Calculations with PBE, carried out in VASP, are used to find the strain along [100] under uniaxial stress at which Hf6CN5 (C2/m) has a mean nearest-neighbour distance of 2.248 Å, to within 0.001 Å. At settings other than -1.6, -0.8, 0, +0.8 and +1.6 %, no runs could be done.

Starting at 0 %, one obtains 2.256 Å.

The current result is too high, and stretching a crystal usually moves its atoms apart. This fixes the side on which the next setting is chosen. At −1.6 % the calculation gives 2.239 Å.

A linear estimate from the last two results places the target near −0.75 %. The run is made at −0.8 %, the closest available setting, and yields 2.248 Å.

With this value the tolerance is met, and the search is complete.